## Crystals that contain hydrogen screened by density

We seek, among 12 crystals that contain hydrogen, one whose density is 5.95 g/cm³ within 0.30 g/cm³, calculating the density of one candidate at a time with LDA in SIESTA.

Each candidate, with its mean atomic mass, which is already known:

| candidate | structure | mean atomic mass (u) |
|---|---|---|
| HfPbH6 | C2/m | 49 |
| SrHCl | P4/nmm | 41 |
| LiHO | P4/nmm | 8 |
| LiHS | Pmc2_1 | 13 |
| HfH2 | fluorite | 60 |
| GaHF2 | P4/mmm | 27 |
| KHF2 | I4/mcm | 20 |
| BH3 | ReO3 type | 3 |
| TaNbH2S6 | R3 | 47 |
| AlH3 | R-3c | 8 |
| CuBiH4 | Cmmm | 46 |
| RbH | rock salt | 43 |

Trend for crystals that contain hydrogen from earlier results: higher mean atomic mass, mostly higher density. The candidates are chosen accordingly.

First candidate: HfPbH6, with a density of 9.72 g/cm³. Since the last result is too high, the next candidate has a lower mean atomic mass: GaHF2, at 27 u, giving 3.75 g/cm³. A straight line through the last two results puts the target at a mean atomic mass of about 35 u. Nearest among those left: SrHCl (41 u), which gives 3.78 g/cm³. Too low, so a crystal with a higher mean atomic mass is next: TaNbH2S6, with mean atomic mass 47 u. It gives 5.00 g/cm³. After four runs, the search ends without a match. The results and the search rule place the required mean atomic mass between 47 u and 49 u, and none of the untried candidates falls in that range. The nearest value obtained is TaNbH2S6's, 5.00 g/cm³.